In this example, the question is at which biaxial strain in the (001) plane the volume per atom of ZrHf2TiO8 (P-42m) reaches 10.452 Å³, within 0.030 Å³. To answer it, we run calculations with SevenNet-l3i5 in SevenNet. You cannot pick any value you like here. Runs are possible at -4.5, -3, -1.5 and 0 %, and at no other settings.

The first calculation, at -1.5 %, gives 10.838 Å³.

So far the value is too high. Since stretching a crystal usually gives it more volume, the next setting should lie on the side this points to, so we try -4.5 %. It gives 10.439 Å³. Since this lies within the tolerance, no further runs are needed.